A search among bismuth-doped crystals for a given maximum gap near the Fermi level

Which of 10 bismuth-doped crystals has a maximum gap near the Fermi level of 0.227 eV, within 0.050 eV? The maximum gap near the Fermi level is calculated for one candidate at a time, with r2SCAN in VASP. The table below shows the distance to the site's neighbours for each candidate. The values come from earlier calculations.

\begin{tabular}{lrrr}
\hline
candidate & crystal structure & defect & mean distance to neighbours (Å) \\
\hline
ZnS & zinc blende & Bi-doped, cell of 32 atoms & 2.600 \\
MgCd2Te2Se & P3m1 & Bi-doped, cell of 24 atoms & 2.886 \\
MgZnCd3Te5 & R3m & Bi-doped, cell of 30 atoms & 2.867 \\
TiZn2O4 & P4\_322 & Bi-doped, cell of 28 atoms & 2.208 \\
GeSnO4 & P-42\_1m & Bi-doped, cell of 24 atoms & 2.167 \\
NaAlTeS & Pmm2 & Bi-doped, cell of 32 atoms & 2.690 \\
Hf3N4 & I-43d & Bi-doped, cell of 28 atoms & 2.445 \\
Cu2HgBr4 & I-42m & Bi-doped, cell of 35 atoms & 2.805 \\
SiGe2 & I-4m2 & Bi-doped, cell of 30 atoms & 2.705 \\
SiC & P6\_3mc & Bi-doped, cell of 32 atoms & 2.167 \\
\hline
\end{tabular}

We choose candidates using a trend in earlier results for bismuth-doped crystals. In these, the maximum gap near the Fermi level is mostly smaller when the distance to the site's neighbours is larger. The search begins with Bi-doped SiC. Its maximum gap near the Fermi level is 1.578 eV. Since the value is too high, we move to a larger distance to the site's neighbours. The candidate is Bi-doped MgCd2Te2Se (2.886 Å), which gives 0.260 eV. The value fits the target within the tolerance. The search ends after two runs.